For Si3GeSn2N8 (Pm), the aim was to find the share of Si replaced by C at which the lattice parameter a came to 8.0688 Å, to within 0.0200 Å. This was done by calculations with PBE, using VASP. Only the settings 0, 33.3, 66.7 and 100 % were open to calculation.

Starting at 33.3 %, the calculation gave 7.9600 Å.

As the result lay below the target and the direction was not yet known, a second run was made at 0 %. This gave 8.0735 Å.

It fell within the tolerance, so the search stopped at this point.